Here we search for the pressure at which the band gap of YGaN2 (P-4m2) equals 1.574 eV to within 0.005 eV, using HSE06 in PySCF. All calculations start from structures relaxed with r2SCAN. Calculations are only available at the following settings: 0, 2.5, 5 and 7.5 GPa.

At 0 GPa, the first run gives 1.503 eV. A first run at the outermost setting gave a value that was too low. The only way to go from there is toward the other end, so we tried 5 GPa next and got 1.576 eV.

This meets the target of 1.574 eV within the tolerance, so no further runs are needed. If we interpolate between the runs, the value of exactly 1.574 eV lies at about 4.86 GPa.